### Target Fermi velocity among crystals of space group Cmmm

This section searches 12 crystals of space group Cmmm for a Fermi velocity of 3.15 ×10⁵ m/s ± 0.10 ×10⁵ m/s. Calculations use PBE in SIESTA 5.4.2, one candidate at a time. Mean atomic mass is already known for each candidate:

```
candidate,mean atomic mass (u)
Fe2CoCu,59
TaW,182
NbAg,100
TiTaSi2,71
CoNiPt2,127
Ni3Pt,93
VW3,151
Co2NiRu,69
Ti2AlCu,47
HfSi,103
Co2PtRh,104
CuRh,83
```

In earlier results for crystals of space group Cmmm, mean atomic mass and Fermi velocity mostly rise together: a higher mean atomic mass means a higher Fermi velocity. This informs which candidate is tried. The search starts with TaW, which gives 6.30 ×10⁵ m/s. The value is too high. Ni3Pt, whose mean atomic mass is lower at 93 u, is calculated next and gives 2.41 ×10⁵ m/s. A straight line through the last two results puts the target at a mean atomic mass of about 110 u. Of the candidates left, Co2PtRh comes nearest, at 104 u, and it gives 3.09 ×10⁵ m/s. This crystal fits the search, which ends after three runs.